At which strain along [110] under uniaxial stress does the minimum direct gap of BiClO (P4/nmm) come to 2.42 eV, within 0.02 eV? Runs with LDA in FLEUR were made to find out. Relaxation of the structures had been done with PBE+D3(BJ), ahead of the calculations listed here. Runs were possible only at the following settings: 0, +1.5, +3 and +4.5 %.

A first run at 0 % gave 2.83 eV. After the first run at an extreme setting gave a value that was too high, the search was limited to settings on one side. The result for +3 % was 2.55 eV. The last two runs, joined by a straight line, met the target near +4.4 %. The next run used +4.5 %, as near as was available, and gave 2.41 eV. The result fell within the tolerance, and no further runs were needed.

The table below records every run in the order in which it was carried out.

```
strain (%)  minimum direct gap (eV)
0                              2.83
3                              2.55
4.5                            2.41
```